We have 11 crystals that contain bismuth and want one whose volume per atom is 30.52 Å³, give or take 0.70 Å³. The volume per atom is calculated with SevenNet 0.13.0 at the SevenNet-l3i5 level, one crystal at a time. For every candidate we already know the mean atomic mass, as shown in the following table.

```json
[
  {"candidate": "GaInBi2", "structure": "P4_2/nmc", "mean atomic mass (u)": 151},
  {"candidate": "NaBiS2", "structure": "R-3m", "mean atomic mass (u)": 74},
  {"candidate": "Bi8Te3SeO8", "structure": "C2/m", "mean atomic mass (u)": 113},
  {"candidate": "Sc6BiSb", "structure": "P-6m2", "mean atomic mass (u)": 75},
  {"candidate": "NdPdBi", "structure": "half-Heusler", "mean atomic mass (u)": 153},
  {"candidate": "Cs3BiSbBr9", "structure": "P3m1", "mean atomic mass (u)": 103},
  {"candidate": "LaSc2BiO6", "structure": "P3m1", "mean atomic mass (u)": 53},
  {"candidate": "Ga2BiSe4", "structure": "P4/nnc", "mean atomic mass (u)": 95},
  {"candidate": "ScPb2BiO6", "structure": "Amm2", "mean atomic mass (u)": 76},
  {"candidate": "Al3BiAs2O12", "structure": "C2", "mean atomic mass (u)": 35},
  {"candidate": "NbBiH2O6", "structure": "R-3", "mean atomic mass (u)": 40}
]
```

A helpful pattern from earlier results on crystals that contain bismuth is that a higher mean atomic mass usually comes with a larger volume per atom. We follow it when choosing.

We start with NbBiH2O6, whose volume per atom comes out as 9.97 Å³.

That is too low, so we pick a crystal with a higher mean atomic mass: GaInBi2, whose mean atomic mass is 151 u. It gives 30.21 Å³.

This is within the tolerance, so this crystal is the one we were looking for.